Here the question is which of 12 films with (11-20) faces reaches an ionisation energy of 5.2 eV, within 0.1 eV. The candidates are calculated with HSE06 in VASP, one at a time. These calculations start from structures that had been relaxed with PBEsol, not with the method used for the values themselves.

We begin with what is already known. Earlier calculations provide the band gap for every candidate, and these values are collected here.

| candidate | crystal structure | film | band gap (eV) |
|---|---|---|---|
| ZnS(11-20) | wurtzite | 5.7 Å | 4.0 |
| ScAgS2(11-20) | R3m | 3.7 Å | 3.1 |
| CsRb3CuIrC4(11-20) | P3m1 | 5.5 Å | 0.5 |
| Si3Ge(11-20) | P3m1 | 7.7 Å, H-capped | 2.4 |
| CdHgTeS(11-20) | R3m | 6.6 Å | 1.8 |
| Mg3Te2S(11-20) | P-3m1 | 4.0 Å | 2.4 |
| In2AsP(11-20) | R3m | 8.4 Å | 1.8 |
| Mg5Si5As8P2(11-20) | – | 10 Å, P at the surface | 1.0 |
| TiSiC2(11-20) | P3m1 | 6.5 Å | 1.7 |
| Mg2TeSe(11-20) | – | 9 Å, Se at the surface | 3.5 |
| CdHgSeS(11-20) | R3m | 8.5 Å | 1.9 |
| ZrSiC2(11-20) | R3m | 8.2 Å | 1.4 |

For films with (11-20) faces, a larger band gap has mostly gone together with a higher ionisation energy in earlier results. We use this to decide which candidate to try.

First we calculate CsRb3CuIrC4(11-20) and obtain 1.4 eV. As the value falls short of the target, a crystal with a larger band gap is chosen next. This is Mg2TeSe(11-20), at 3.5 eV, and the result is 6.7 eV. Too high. Si3Ge(11-20), with a smaller band gap of 2.4 eV, comes next. It yields 5.2 eV. This matches the target within the tolerance, so this crystal is the one we were looking for.